# Locating the pressure at which NbWO4 (Cmmm) reached the desired lattice parameter b

Calculations with PBE in VASP were made to find at which pressure the lattice parameter b of NbWO4 (Cmmm) would come to 7.05 Å, with a tolerance of 0.01 Å. Calculations could be performed at 0, 2, 4 and 6 GPa, and at these settings alone.

Starting at 0 GPa, the calculation gave 7.10 Å. The current result was too high. As pressure usually shortens the lattice parameters, the setting was moved to 4 GPa, where the value came out at 7.07 Å. The last two runs, joined by a straight line, pointed to about 6.7 GPa. The next run was therefore made at 6 GPa, the nearest setting available, and gave 7.05 Å. This result met the target of 7.05 Å within the tolerance, which ended the search after three runs.